### Band gap across crystals of space group I-4m2 that contain phosphorus: finding a match to the target

Among 16 crystals of space group I-4m2 that contain phosphorus, I looked for one with a band gap of 0.72 eV (within 0.07 eV), calculating the candidates one after another with r2SCAN in VASP 6.6.1. For each candidate, the formation energy is known from previous calculations and is shown below.

| candidate | formation energy (eV/atom) |
|---|---|
| AlIn2SbP2 | −0.3594 |
| Al3AsP2 | −0.7028 |
| Al3Ga2In2P7 | −0.5587 |
| In5As4P | −0.3844 |
| GaInAsP | −0.3920 |
| Al3As2P | −0.6642 |
| In3SbP2 | −0.2823 |
| Ga2InBi2P | −0.0624 |
| AlIn2As2P | −0.4549 |
| Al2GaAs2P | −0.6038 |
| LuCoCuP2 | −0.7831 |
| Ga2InAs2P | −0.4190 |
| AlB2PN2 | −0.7319 |
| AlGaSbP | −0.3557 |
| In2BSb2P | 0.0967 |
| Ga2InSb2P | −0.2238 |

For crystals of space group I-4m2 that contain phosphorus, earlier results show that the band gap is mostly smaller where the formation energy is higher, so the search follows that trend. The first candidate is Al3AsP2, and its band gap comes out at 1.83 eV. As the result lies above the target, the search continues with AlGaSbP, where the formation energy is higher at −0.3557 eV/atom, and obtains 0.70 eV. Since this meets the target value 0.72 eV, the search is finished.